Finding the pressure at which SiGe (zinc blende) reaches a given volume per atom

For SiGe (zinc blende), the pressure was sought at which the volume per atom equalled 21.28 Å³ to within 0.06 Å³. The runs used r2SCAN in the unnamed plane-wave code. Calculations could be carried out only at 0, 2, 4 and 6 GPa.

At 2 GPa, the first run gave 20.84 Å³. The current value was too low, and pressure lowers the volume per atom. Accordingly, 0 GPa was chosen as the next setting. Its run gave 21.31 Å³. This value was accepted as within the tolerance, which ended the search.